This section determines the pressure for which TiPt (CsCl type) attains a volume per atom of 14.879 Å³, to within 0.030 Å³, using PBEsol calculations in GPAW. Runs can be carried out only at 0, 3, 6 and 9 GPa, so the answer has to be found among these settings.

The initial run is made at 0 GPa and gives 15.499 Å³.
So far the value is too high. Since pressure lowers the volume per atom, the next setting should lie on the side that corrects this, and 3 GPa was chosen. It gave 15.280 Å³.
By a linear estimate from the two most recent runs, the target lies at about 8.5 GPa. The calculation at the nearest available setting, 9 GPa, gives 14.888 Å³.
This is close enough to the target to end the search, which took three runs in total.